Which of the crystals that contain platinum has the Debye temperature we want?

There are 10 crystals that contain platinum to choose from, and the target is a Debye temperature of 216 K, within 4 K. Each candidate gets its own SevenNet-0 calculation in SevenNet.

Earlier calculations already give the mean nearest-neighbour distance of each candidate, as the table shows.

```
candidate,mean nearest-neighbour distance (Å)
Al2CuPt (P3m1),2.50
FePt (P4/mmm),2.70
TiAu3Pt5 (Imm2),2.76
NiAg2Pt (P3m1),2.68
MnFe7Pt8 (Cmmm),2.63
Al2CuPtRu2 (P4mm),2.55
HfAu7Pt (Imm2),2.81
AgAuPt2 (Pmm2),2.82
Fe3Ni2Pt (Cmmm),2.47
Al7Pt3 (Im-3m),2.57
```

Among crystals that contain platinum, a larger mean nearest-neighbour distance has mostly gone together with a lower Debye temperature in earlier results, and that pattern guides the search.

The first candidate is HfAu7Pt, and its Debye temperature comes out as 105 K. Below the target, then. Next in line is Al7Pt3, chosen for its smaller mean nearest-neighbour distance of 2.57 Å, and it gives 214 K. This crystal fits, and the search ends here.